### Finding the biaxial strain in the (0001) plane that gives GaSe (P6_3/mmc) a target density

For GaSe (P6_3/mmc) we ask which biaxial strain in the (0001) plane gives a density of 4.872 g/cm³ within 0.008 g/cm³. The answer comes from a series of PBE+D3(BJ) calculations carried out in CP2K 2026.2. Only 0, +0.8, +1.6 and +2.4 % can be chosen as settings for a run.

We start at 0 % and obtain 4.975 g/cm³. So far the result is too high. We know that stretching a crystal usually lowers its density, and this tells us which side to move to. The next setting is +0.8 %, and it gives 4.909 g/cm³.

Drawing a straight line through the last two points, we expect the target at about +1.25 %. At +1.6 %, the nearest setting we can use, the result is 4.876 g/cm³. That is within the tolerance, and the search ends here.